### Matching a target volume per atom within crystals that contain vanadium

Problem: which of 11 crystals that contain vanadium has a volume per atom of 15.2 Å³, within 0.5 Å³? The volume per atom is calculated with r2SCAN+rVV10 in VASP, one candidate at a time. Already available for every candidate is its mean atomic mass:

\begin{tabular}{lr}
\hline
candidate & mean atomic mass (u) \\
\hline
VSi2 (Fddd) & 35.7 \\
VPt2Se6 (C2/m) & 101.7 \\
ZrVN2 (P-6m2) & 42.5 \\
V2FeW (Heusler) & 85.4 \\
VCr (CsCl type) & 51.5 \\
Nb2V2MoC5 (R-3m) & 44.4 \\
VSn2Se5S (Cm) & 79.5 \\
V3Ag (Cu3Au type) & 65.2 \\
VN (rock salt) & 32.5 \\
Li2VSbO6 (R-3) & 28.3 \\
VPt2S6 (C2/m) & 70.4 \\
\hline
\end{tabular}

Earlier results for crystals that contain vanadium show that those with a higher mean atomic mass mostly have a larger volume per atom. This guides the choice of the next candidate.

Starting with VSn2Se5S, the result is 24.4 Å³. Too high. Next is VN, chosen for its lower mean atomic mass of 32.5 u, and it gives 8.6 Å³. A straight line through the last two results puts the target at a mean atomic mass of about 52.1 u. Of the crystals left, VCr comes nearest (51.5 u) and gives 12.1 Å³. Drawing a straight line through the last two results gives a mean atomic mass of about 68.3 u for the target. Next, then, is VPt2S6 (70.4 u), with 18.4 Å³. From the last two results, a linear estimate points to a mean atomic mass of about 60.8 u. Of the remaining crystals, V3Ag, at 65.2 u, is nearest. It gives 14.2 Å³. Based on the results so far and the search rule, the mean atomic mass of the wanted crystal should lie between 65.2 u and 70.4 u. None of the untried candidates has a value there, so the search stops without a result. The closest value, 14.2 Å³, belongs to V3Ag.